The goal here is to find the biaxial strain in the (0001) plane at which Hf2Ti3C2N3 (R3m) has an in-plane stress of 6.65 GPa, within 1.00 GPa. We answer this with PBE, using VASP 6.6.1. The set of allowed settings is limited to -2.4, -1.2, +1.2 and +2.4 %.

The search begins with a run at −2.4 %, which gives −14.27 GPa. To correct a value that is too low, we use the fact that more stretching needs more tensile stress. This leads to −1.2 %, and the run gives −6.90 GPa. The last two runs define a straight line, which crosses the target at about +1.0 %. At +1.2 %, the nearest available setting, the result is 6.41 GPa. With this result close enough to 6.65 GPa, the search ends after three runs.

Here is an overview of all the runs, given in the same order as they were made.

\begin{tabular}{lr}
\hline
strain (\%) & in-plane stress (GPa) \\
\hline
-2.4 & -14.27 \\
-1.2 & -6.90 \\
1.2 & 6.41 \\
\hline
\end{tabular}